**Finding the biaxial strain in the (11-20) plane that gives AuPd (R-3m) a chosen in-plane stress**

Task: find the biaxial strain in the (11-20) plane at which AuPd (R-3m) has an in-plane stress of 3.7 GPa, give or take 0.7 GPa. Each run uses PET-OMAD-S in UPET 0.3.1. Only a fixed set of settings is allowed: -3, -1.5, +1.5 and +3 %.

To begin, we take +3 %. This yields 6.9 GPa. The current value is too high. It is known that more stretching needs more tensile stress. This points towards +1.5 %, which gives 3.4 GPa.

That lies within the tolerance. The search is complete after two runs. For a more precise answer, interpolate between the runs. Exactly 3.7 GPa corresponds to about +1.63 %.